The question is: what biaxial strain in the (001) plane brings the volume per atom of Mg2C3 (Pnnm) to 12.26 Å³, to within 0.03 Å³? The calculations use BEEF-vdW in VASP. The available settings are -3.6, -2.4, -1.2 and 0 %. Values between them cannot be run.

Starting at 0 %, the calculation gives 12.77 Å³.

At this point the result is too high. It is known that stretching a crystal usually gives it more volume. Applying this, the next setting is −1.2 %, and the run gives 12.59 Å³.

A straight line through the last two runs reaches the target at about −3.4 %. The nearest available setting is −3.6 %, and it gives 12.27 Å³.

The result meets the target of 12.26 Å³ within the tolerance. The search stops here.